Biaxial strain in the (10-10) plane that gives Zn5Se2S3 (R3m) the wanted density

The workflow varies the biaxial strain in the (10-10) plane for Zn5Se2S3 (R3m). It stops when the calculated density is within 0.01 g/cm³ of 4.94 g/cm³. All runs use LDA in VASP. The available settings are limited to -1.5, 0, +1.5 and +3 %.

A first calculation is made at 0 %. It returns 4.86 g/cm³. The value so far is too low. Since stretching a crystal usually lowers its density, the next setting is taken from the side this points to. That setting is −1.5 %. It gives 4.94 g/cm³. The result matches the target of 4.94 g/cm³ within the tolerance. No further runs are needed.